To find the biaxial strain in the (001) plane at which KNaLi2Se2 (P4mm) has a mean nearest-neighbour distance of 2.826 Å (within 0.002 Å), I did a series of PBE runs with Quantum ESPRESSO 7.5. We can run at -2, -1, 0, +1 and +2 %, but not at anything in between or beyond those.

I started at 0 %, which gave 2.809 Å. So far the value had come out too low. As stretching a crystal usually moves its atoms apart, the sensible next step was +1 %, and that run gave 2.818 Å. Going by a straight line through the two most recent runs, the target should lie near +1.9 %. I used the nearest available setting, +2 %, which gave 2.826 Å. That falls within the tolerance, so no further runs were needed.